Using VASP at the optB86b-vdW level, we calculate the volume per atom of 10 crystals of space group Imm2 one at a time until a value of 23.394 Å³, within 0.600 Å³, is found. For each candidate, the mean atomic mass is available in advance and is shown below.

```
candidate  mean atomic mass (u)
Si5Sn                      43.2
Zn2CdO3                    48.5
Y4Te4SeS                   97.7
SiGe                       50.4
Zn2CdSe3                   80.0
W3MoS8                     75.3
Zn2CdS3                    56.6
SiGe5                      65.2
TaNbAsP                    94.9
ZnCd2Te3                  112.2
```

Previous results for crystals of space group Imm2 reveal a positive correlation: those with a higher mean atomic mass mostly exhibit a larger volume per atom. This informs the order of evaluation. Zn2CdS3 is calculated first and gives 21.486 Å³. As this falls short of the target, a crystal with a higher mean atomic mass is chosen next: SiGe5, with 65.2 u, which gives 23.209 Å³. This crystal thus satisfies the target, and the search ends after two runs in total.